The task is to find which of 14 crystals of four elements has an effective hole mass of 3.90 mₑ, within 0.10 mₑ. We shall calculate the effective hole mass with MS2 in GPAW, taking one candidate after another. A separate method, r2SCAN, was used to relax the crystal structures before these calculations were run.

From earlier calculations we already know the minimum direct gap of each candidate:

| candidate | structure | minimum direct gap (eV) |
|---|---|---|
| LuAlGa2Se6 | R3 | 0.74 |
| AlTlAsP | R3m | 0.49 |
| Sc2GaInS6 | R3 | 1.99 |
| Tl2GeSnCl6 | Pm | 3.14 |
| ZrSi2GeO8 | Imm2 | 3.15 |
| GaB2SbP2 | P3m1 | 1.05 |
| LuAlGa2S6 | R3 | 1.56 |
| Mg2GeSnO6 | Cc | 2.63 |
| AlB2SbP2 | P3m1 | 1.20 |
| HfAl2PbO6 | P4/mmm | 3.01 |
| MgCu2GeTe4 | I-42m | 0.33 |
| CaHfAl2O6 | P4/mmm | 3.11 |
| HfTiPb2O6 | P4mm | 2.83 |
| Mg2TiGeO6 | Cc | 4.19 |

A helpful pattern from earlier results on crystals of four elements is that a larger minimum direct gap usually comes with a larger effective hole mass. We follow it when choosing.

The search starts with ZrSi2GeO8, for which we obtain 1.63 mₑ. That is too low, so we pick a crystal with a larger minimum direct gap: Mg2TiGeO6, whose minimum direct gap is 4.19 eV. It gives 3.87 mₑ. That is close enough to the target of 3.90 mₑ, so the search ends with this crystal.